### Finding the pressure that gives Hg2BiCl (R3m) the wanted mean nearest-neighbour distance

Calculations with GPAW at the PBE level are employed to determine the pressure at which the mean nearest-neighbour distance of Hg2BiCl (R3m) equals 2.8675 Å within 0.0010 Å. Calculations are available only at 0, 0.5, 1 and 1.5 GPa, so the answer has to be drawn from these settings.

A calculation at 0 GPa provides the starting value of 2.8872 Å.

The result so far was too high, and since pressure usually brings the atoms closer together, the next run used 1 GPa, which gave 2.8681 Å. As this result falls within the tolerance around the target of 2.8675 Å, the search stopped at this point.